How the strain along [001] under uniaxial stress is chosen to give NaLaTi2O6 (P4/mmm) a wanted volume per atom

In this example, the strain along [001] under uniaxial stress is sought at which the volume per atom of NaLaTi2O6 (P4/mmm) reaches 11.92 Å³, within 0.02 Å³. The question is answered by calculations with SevenNet-0 in SevenNet 0.13.0. For this question, the settings at which runs can be carried out are -1.5, 0, +1.5 and +3 %, and no others.

To begin with, a calculation is made at 0 %. It gives 11.97 Å³.

The result obtained so far is too high. This can be corrected by using the fact that stretching a crystal usually gives it more volume. On that basis -1.5 % is chosen, giving 11.92 Å³.

The required accuracy has been reached, and the search is finished with two runs.